# Adjustment of share of Ni replaced by Pt to reach a chosen maximum atomic spin moment for FeNi3 (Cu3Au type)

Calculations with BLYP in SIESTA serve to establish the share of Ni replaced by Pt at which FeNi3 (Cu3Au type) attains a maximum atomic spin moment of 3.07 μB, within 0.01 μB. Structural relaxation preceded the calculations and was carried out with PBEsol. The available runs are restricted to the settings 0, 33.3, 66.7, 83.3 and 100 %.

Starting at 0 %, the calculation returns 2.77 μB. Because the initial run was made at the extreme setting and its value was too low, the search could continue in one direction only. At 66.7 % the value is 3.07 μB. The value is within the tolerance of the target, so the search stops here, after two runs in total.